**Searching crystals of 5 elements for a wanted minimum direct gap**

We search 12 crystals of 5 elements for a minimum direct gap of 0.8 eV, allowing 0.1 eV either way. One candidate at a time, the minimum direct gap is calculated with PBE in GPAW. The atomic positions and cell shapes were relaxed in advance, using PBEsol.

Here is the mean atomic mass of each candidate, known before the search begins.

```
candidate      structure  mean atomic mass (u)
Li16TaNbP8O           R3                  24.0
KLaHfTiO6          F-43m                  50.0
BaZrHfPbO6           I-4                  71.0
Rb2Hf2Au2PN3        Fmm2                  99.5
HfTiSnPbO6         F-43m                  64.8
Ca2MgSb2H4O10        P-1                  26.9
CaScBiTe2Se2        P2/m                 101.0
BaSrTiSnO6          P4mm                  48.8
BaLaPbPO6          F-43m                  61.0
LuY3Si6N8O6           Cm                  34.1
LiNbAlBiO6            Pm                  43.2
Cs2CdSnBr5Cl        Amm2                  93.2
```

Earlier results show that, for crystals of 5 elements, the minimum direct gap is mostly smaller where the mean atomic mass is higher. This is the rule we use to pick candidates. The first candidate is HfTiSnPbO6, and its minimum direct gap comes out at 2.1 eV. The value lies above the target, so we turn to CaScBiTe2Se2, whose mean atomic mass of 101.0 u is higher. It comes out at 0.8 eV. This is the crystal that meets the target, found after two runs.